Runs with rigid-ion Morse in LAMMPS were used to locate the pressure at which the volume per atom of BaSrZr2O6 (Fm-3m) equals 14.3 Å³ to within 0.1 Å³. Only 0, 4, 8 and 16 GPa are available as settings for the runs.

I started at 0 GPa, which gives 14.6 Å³.

So far the value is too high. The next setting follows from the fact that pressure lowers the volume per atom, which points to 4 GPa. Its result is 14.3 Å³. This is close enough to 14.3 Å³, and the search ends after two runs.